The goal was to identify which of 11 crystals of the Cu3Au type has a Fermi velocity of 2.855 ×10⁵ m/s to within 0.200 ×10⁵ m/s. For this purpose, the Fermi velocity was calculated with LDA in FLEUR, one candidate after another. The structures entering the calculations were taken from an earlier relaxation with r2SCAN.

The known values of the mean atomic mass for the candidates are collected in the following table.

| candidate | mean atomic mass (u) |
|---|---|
| La3Tl | 155.3 |
| TiPt3 | 158.3 |
| V3Pt | 87.0 |
| V3Ag | 65.2 |
| Pt3Sn | 176.0 |
| In3Cu | 102.0 |
| TaAg3 | 126.1 |
| HfIr3 | 188.8 |
| V3Cu | 54.1 |
| V3Au | 87.4 |
| Au3Pt | 196.5 |

Among crystals of the Cu3Au type, earlier results indicate that a higher mean atomic mass is mostly accompanied by a higher Fermi velocity. This relation was used to select the next candidate.

For the first candidate, V3Ag, we obtain a Fermi velocity of 2.379 ×10⁵ m/s. As the value lies below the target, the search continued with V3Pt, which has a higher mean atomic mass of 87.0 u and gives 2.773 ×10⁵ m/s. Its value matches the target of 2.855 ×10⁵ m/s within the tolerance, so this is the crystal that was sought.